The target is a mean nearest-neighbour distance of 2.369 Å for Zn3CdS4 (P3m1), within 0.001 Å. I varied the biaxial strain in the (10-10) plane and calculated each setting with Stillinger-Weber in LAMMPS. The runs are limited to -0.75, 0, +0.75 and +1.5 %.

Starting at +0.75 %, I got 2.362 Å. Right now the value is too low. Since stretching a crystal usually moves its atoms apart, I moved to +1.5 %. The value there is 2.369 Å. This one is within the tolerance. The search is finished.